The question considered here is which of 13 crystals that contain arsenic has a formation energy of -0.328 eV/atom, within 0.030 eV/atom. The formation energy is calculated for one candidate at a time with PBEsol in VASP. The candidates, together with their known mean atomic mass, are as follows:

```
candidate          mean atomic mass (u)
AlInAsP (Pm)                       61.9
Ga3In3Sb4As2 (Cm)                  99.2
CdAs2 (I4_122)                     87.4
YScAl2As4 (R-3m)                   60.9
Ga5As2P3 (R3m)                     59.1
In4Sb2AsP (R3m)                   101.1
Al2Sb5As5P2 (R3m)                  78.5
CsZn4As3 (P4/mmm)                  77.4
LaGdAs2O8 (I-4m2)                  47.8
AlAsN2O (Cc)                       29.2
SrCaPd4As4 (C2/m)                  85.3
AlGa3In2As5P (Cm)                  72.6
GaIn4Sb4As (Cm)                   109.1
```

The choice follows a trend seen in earlier results for crystals that contain arsenic, in which a higher mean atomic mass mostly goes with a higher formation energy.

For Al2Sb5As5P2, the first candidate, the calculation yields 0.087 eV/atom.

The value lies above the target. The search therefore turns to AlInAsP, whose mean atomic mass of 61.9 u is lower, and obtains -0.336 eV/atom.

Since this result is within the tolerance, the crystal in question is the one looked for.